# Searching among crystals of space group P-3m1 for a chosen shear modulus

The task is to pick, from 12 crystals of space group P-3m1, a crystal with a shear modulus of 33 GPa within 1 GPa. We calculate the shear modulus with PBE+D3(BJ) in the unnamed code, one candidate at a time.

Earlier calculations give the mean nearest-neighbour distance for every candidate, as listed in the following table.

```
candidate	mean nearest-neighbour distance (Å)
CaPb3I8	3.1745
VSnS4	2.4708
ZnH2O2	1.2034
Bi3Te2O	2.8566
PtSnS4	2.4865
ZrHf2Se6	2.6746
Hf3Se2S4	2.5836
Pt2SnS6	2.4547
HfSeS	2.6051
NiO2	1.8778
VSnSe4	2.6120
Mo2TeSe3	2.5615
```

For crystals of space group P-3m1, a larger mean nearest-neighbour distance mostly goes with a lower shear modulus, as earlier results show. We use this to choose among the candidates. We begin with PtSnS4, which gives 29 GPa. That falls short, so a crystal with a smaller mean nearest-neighbour distance is next. For VSnS4, with a mean nearest-neighbour distance of 2.4708 Å, we find 25 GPa. Here the rule of thumb fails: VSnS4 lies further from the target, which shows that the mean nearest-neighbour distance is not the only factor. Being below the target, this points to a smaller mean nearest-neighbour distance, so we try NiO2 at 1.8778 Å. It yields 41 GPa. Being above the target, this points to a larger mean nearest-neighbour distance, so we try Pt2SnS6 at 2.4547 Å. It yields 33 GPa. The result agrees with 33 GPa within the tolerance, so this is the crystal that was sought.